Finding the thickness of a film with (11-20) faces that gives GaInSb2 (R3m) a wanted ionisation energy

Question: at what thickness of a film with (11-20) faces is the ionisation energy of GaInSb2 (R3m) equal to 4.850 eV, within 0.020 eV? Method: PBEsol calculations with VASP 6.6.1. The choice is limited to 4.5, 6.7, 8.9 and 11.2 Å, the only settings at which runs can be made.

The search begins at 11.2 Å, which gives 4.537 eV. The first result, taken at an end of the range, was too low. That leaves settings on one side only, so we go on with 8.9 Å, which yields 4.592 eV. The step helped but was too short. Continuing to 6.7 Å gives 4.626 eV. That step went the right way but not far enough, so we go on to 4.5 Å. It gives 4.846 eV. That is close enough to the target of 4.850 eV, and we are done after four runs.

The table below lists all runs described above, in the order in which they were made.

```
thickness (Å),ionisation energy (eV)
11.2,4.537
8.9,4.592
6.7,4.626
4.5,4.846
```